Search for the strain along [010] under uniaxial stress that gives SiO2 (Cc) a target minimum direct gap

At which strain along [010] under uniaxial stress does the minimum direct gap of SiO2 (Cc) come to 5.47 eV, within 0.01 eV? Calculations with rev-vdW-DF2, run in CP2K, are used to answer this. Runs are restricted to the settings -3.6, -2.4, -1.2 and 0 %.

At 0 %, the first result is 5.43 eV.

The result from the first run, made at one end of the settings, is too low. The search is thus confined to one side, and -1.2 % follows. The value obtained is 5.47 eV.

The target of 5.47 eV is met within the tolerance. The search is complete after two runs.